Strain along [0001] under uniaxial stress as a control on the volume per atom of Zr3Mn8Si (P3m1)

We ask at which strain along [0001] under uniaxial stress the volume per atom of Zr3Mn8Si (P3m1) reaches 13.037 Å³, within 0.010 Å³, and answer this with calculations using PBEsol in VASP 6.6.1. Runs are available at -2.4, -1.2, 0 and +1.2 % and at no other settings.

The search starts at 0 %, where the result is 13.058 Å³.

The search now has a value that is too high. Because stretching a crystal usually gives it more volume, it turns to -1.2 %, and this run produces 13.008 Å³. The neighbouring settings -1.2 % and 0 % give results on either side of 13.037 Å³, but neither falls within the tolerance. The closer of the two is 0 %, with 13.058 Å³. A straight line between the two results reaches the target at about -0.5 %.